**Tuning the in-plane stress of Mo2Te3S (P3m1) by biaxial strain in the (0001) plane**

Using rev-vdW-DF2 in VASP 6.6.1, we search for the biaxial strain in the (0001) plane at which Mo2Te3S (P3m1) has an in-plane stress of -1.93 GPa, to within 0.30 GPa. Calculations are available only at -2, -1, +1 and +2 %.

A first run at +1 % returns 1.65 GPa.

The value so far is too high. Since more stretching needs more tensile stress, the next run used -2 %, which gave -3.83 GPa.

The linear estimate from the last two runs places the target near -1.0 %. We run at -1 %, the closest available setting, and obtain -1.85 GPa.

The result meets the target of -1.93 GPa within the tolerance, ending the search after three runs.